Goal: the pressure where Li2AlCuAs2 (R3m)'s mean nearest-neighbour distance comes to 2.35 Å, within 0.01 Å. Calculations are done with PBEsol in VASP. We can run the calculation at 0, 2.5, 5 and 10 GPa only.

The first run is at 0 GPa. It gives 2.44 Å. So far the value is too high. Since pressure usually brings the atoms closer together, we move to 2.5 GPa. The result is 2.41 Å. The last step helped, but more is needed. So the next run is at 5 GPa. It gives 2.39 Å. From the last two runs, a straight line puts the target at about 10.0 GPa. The nearest setting is 10 GPa. There we get 2.35 Å. This meets the target 2.35 Å. No further runs are needed.